Finding the biaxial strain in the (001) plane that gives Li2CO3 (C2/c) a wanted minimum direct gap

We want the minimum direct gap of Li2CO3 (C2/c) to come to 7.29 eV, within 0.01 eV, by changing the biaxial strain in the (001) plane. Calculations with HSE06@PBE in GPAW 26.7.0 show when it does. The structures used here come from an earlier relaxation with PBEsol, a different method. Keep in mind that runs can be done at 0, +0.8, +1.6 and +2.4 % and nowhere in between.

At 0 %, the first result is 7.34 eV. The first result, taken at an end of the range, was too high. That leaves settings on one side only, so we go on with +0.8 %, which yields 7.29 eV. This is within the tolerance, so the search stops here.